Target: a volume per atom of 29.31 Å³ for HgSe (zinc blende), within 0.02 Å³. The setting varied is biaxial strain in the (001) plane, and each run uses PBEsol in VASP 6.6.1. The available settings are limited to -1.2, 0, +1.2 and +2.4 %.

The search starts at −1.2 %, which gives 28.84 Å³.

So far the value is too low. It is known that stretching a crystal usually gives it more volume. Accordingly, +1.2 % is tried next and gives 29.17 Å³.

A linear estimate from the last two runs puts the target near +2.2 %. The closest setting available, +2.4 %, gives 29.30 Å³.

That is close enough to 29.31 Å³, and the search finishes here.